The task is to pick out, among 9 crystals of space group Pnma, one with a linear thermal expansion coefficient at 300 K of 20.51 ×10⁻⁶/K, within 0.60 ×10⁻⁶/K. Each candidate is calculated in turn with PET-OMAD-S in UPET. For every candidate, the shear modulus is known from previous calculations, as the following table shows.

```
candidate  shear modulus (GPa)
CaF2                        32
ScPdSi                      64
TiNiSi                     104
HfNiSi                     100
Ba2Si                       13
TlAgTe                      10
PbCl2                        9
PbBr2                        6
HfPtSi                      93
```

Past results for crystals of space group Pnma suggest that a higher shear modulus mostly comes with a smaller linear thermal expansion coefficient at 300 K. The search leans on that tendency when picking candidates.

For HfPtSi, the first crystal tried, the result is 8.64 ×10⁻⁶/K. Being too low, the result points towards a lower shear modulus, so CaF2 is tried next. Its shear modulus is 32 GPa, and it yields 20.35 ×10⁻⁶/K. This is within the tolerance of the target value, so this crystal is the answer.